### Biaxial strain in the (001) plane needed to reach a target volume per atom for Si3Sn (P-4m2)

For Si3Sn (P-4m2), runs with PBE in CP2K search for the biaxial strain in the (001) plane that brings the volume per atom to 24.502 Å³, within 0.090 Å³. Sampling is restricted to -3, -1.5, 0, +1.5 and +3 %, with nothing in between.

The search begins at 0 %, with a result of 24.022 Å³. The value so far is too low. Since stretching a crystal usually gives it more volume, the next run moves to +1.5 %, which gives 24.488 Å³. The target of 24.502 Å³ is met within the tolerance, and the search is complete after two runs.